## Density of TaAlSiGeO8 (I-4m2) against biaxial strain in the (001) plane, aiming for a target value

Aim: find the biaxial strain in the (001) plane at which TaAlSiGeO8 (I-4m2) has a density of 5.890 g/cm³, within 0.006 g/cm³. The runs use PET-OMat-S in UPET 0.3.1. For reference, the available settings are -0.5, 0, +0.5 and +1 %, and no others.

Starting at +1 %, the result is 5.776 g/cm³.

Because stretching a crystal usually lowers its density, and the current value is too low, 0 % is the setting to try next. It gives 5.851 g/cm³.

A straight line through the last two runs reaches the target at about -0.52 %. The nearest setting available is -0.5 %, which gives 5.888 g/cm³.

That is near enough to 5.890 g/cm³. Search finished after three runs.

Summary of the runs, in chronological order:

```
strain (%)  density (g/cm³)
1                     5.776
0                     5.851
-0.5                  5.888
```